**Finding the biaxial strain in the (010) plane that gives MgGeN2 (P2_1/c) the wanted minimum direct gap**

The question addressed here is at which biaxial strain in the (010) plane the minimum direct gap of MgGeN2 (P2_1/c) reaches 3.785 eV, within 0.010 eV, and calculations with VASP 6.6.1 at the HSE06 level are used to answer it. All crystals were first relaxed at the PBEsol level, and these structures were then used throughout. Only the settings -2, -1, 0, +1 and +2 % are accessible to the calculations, which restricts the comparison to these points.

The first run, at +2 %, gives 3.588 eV.
A value that is too low at the very end of the range leaves only the settings on one side to be tried, and the search accordingly moved to 0 %, where the result was 3.732 eV.
Linear estimation from the two most recent results places the target near -0.7 %. The closest setting on offer is -1 %, where the result is 3.783 eV.
This lies within the tolerance, and the search ended there.